To identify which of 9 crystals that contain aluminium has a band gap of 1.064 eV within 0.100 eV, we compute the band gap of individual candidates sequentially with GLLB-SC in GPAW. Structural relaxation preceded the present calculations and was carried out with PBE.

The candidates and their known mean atomic mass are listed as follows.

```json
[
  {"candidate": "ScAlGaN3", "structure": "P3m1", "mean atomic mass (u)": 30.61},
  {"candidate": "Al3GaSb4", "structure": "P-43m", "mean atomic mass (u)": 79.71},
  {"candidate": "AlGa2N3", "structure": "I-4m2", "mean atomic mass (u)": 34.74},
  {"candidate": "AlIn2Cu3O6", "structure": "C2/m", "mean atomic mass (u)": 45.27},
  {"candidate": "AlGaIn2N4", "structure": "Fmm2", "mean atomic mass (u)": 47.80},
  {"candidate": "YAl3N4", "structure": "Pm", "mean atomic mass (u)": 28.23},
  {"candidate": "Ga3AlAs4", "structure": "P3m1", "mean atomic mass (u)": 66.98},
  {"candidate": "YAl5N6", "structure": "P3m1", "mean atomic mass (u)": 25.65},
  {"candidate": "AlIn2P3", "structure": "P3m1", "mean atomic mass (u)": 58.26}
]
```

For crystals that contain aluminium, prior data suggest that the mean atomic mass and the band gap move in opposite directions: a higher mean atomic mass mostly coincides with a smaller band gap. This relation is used to guide the search.

The search starts with AlGa2N3, which gives 3.699 eV. With the result too high, Ga3AlAs4 is selected for its higher mean atomic mass (66.98 u). Its calculated value is 0.848 eV. Drawing a straight line through the last two points, the target corresponds to a mean atomic mass near 64.54 u. Of those left, AlIn2P3 is closest at 58.26 u, and its result is 2.100 eV. After three runs, no crystal satisfying the criterion was identified. The closest result is 0.848 eV for Ga3AlAs4. According to the guiding rule and the data collected, the sought crystal should exhibit a mean atomic mass between 58.26 u and 66.98 u, and none of the candidates not yet examined lies there.